Finding the share of Be replaced by Mg that gives BeTe (zinc blende) the wanted mean nearest-neighbour distance

For BeTe (zinc blende), we search for the share of Be replaced by Mg that gives a mean nearest-neighbour distance of 2.79 Å within 0.02 Å, calculating each setting with r2SCAN in VASP. Keep in mind that calculations are available only at 0, 25, 75 and 100 %, so the answer has to be one of these settings.

A first run at 75 % gives 2.61 Å.

This is too low, and one run does not tell us which way to go. A second run at 0 % gives 2.45 Å.

We moved away from the target, so the next run is at 100 %, in the opposite direction. It gives 2.80 Å.

That is close enough to the target of 2.79 Å, and the search ends after three runs.

Interpolated between the runs we made, the setting for exactly 2.79 Å is about 98.7 %.